For TaN (WC type), the thickness of a film with (11-20) faces is varied until the mean nearest-neighbour distance is within 0.003 Å of 2.135 Å. The runs use PBEsol in VASP. Results can be obtained for 5.9, 7.3, 8.8 and 10.2 Å, and for no setting in between or beyond.

The initial run is at 5.9 Å. It gives 2.103 Å. Starting from an extreme setting gave a value that is too low. That leaves settings on one side only, and the next run, with 8.8 Å, gives 2.145 Å. With the target bracketed by 5.9 Å and 8.8 Å, the next setting is 7.3 Å. The result is 2.134 Å. The value falls inside the tolerance, which ends the search.